Using PBE in VASP, we went through 12 crystals that contain chlorine one candidate at a time, looking for one with a density of 5.3 g/cm³, within 0.2 g/cm³.

The mean atomic mass of each candidate is already available, as the following table shows.

<table>
<tr><th>candidate</th><th>mean atomic mass (u)</th></tr>
<tr><td>Sn8Sb4BrCl3 (R-3m)</td><td>101</td></tr>
<tr><td>CsCuAuCl3 (Ama2)</td><td>83</td></tr>
<tr><td>K2HCl (P4/mbm)</td><td>29</td></tr>
<tr><td>Cs2GeCl6 (Fm-3m)</td><td>61</td></tr>
<tr><td>Na3LiBr3Cl (R3m)</td><td>44</td></tr>
<tr><td>Ta2PN2Cl (Pc)</td><td>76</td></tr>
<tr><td>KTiAsCl2 (P-6m2)</td><td>47</td></tr>
<tr><td>Hg2SbCl (R3m)</td><td>140</td></tr>
<tr><td>Au3BrCl2 (Immm)</td><td>124</td></tr>
<tr><td>AuTe2Cl (Cmcm)</td><td>122</td></tr>
<tr><td>In7CCl12 (R-3)</td><td>62</td></tr>
<tr><td>K4I3Cl (Pm-3m)</td><td>72</td></tr>
</table>

Earlier work on crystals that contain chlorine shows that their mean atomic mass and density mostly rise together: a higher mean atomic mass tends to mean a higher density. This informs our choice.

1. Calculating CsCuAuCl3 first, we find a density of 4.4 g/cm³.
2. This is too low, so we turn to a crystal with a higher mean atomic mass: AuTe2Cl, whose mean atomic mass is 122 u. It gives 7.2 g/cm³.
3. The last two results, joined by a straight line, suggest a mean atomic mass of about 96 u. Among the remaining crystals, Sn8Sb4BrCl3 with 101 u is closest. Its result is 5.4 g/cm³.

The result falls within the tolerance, so this is the crystal the search was after.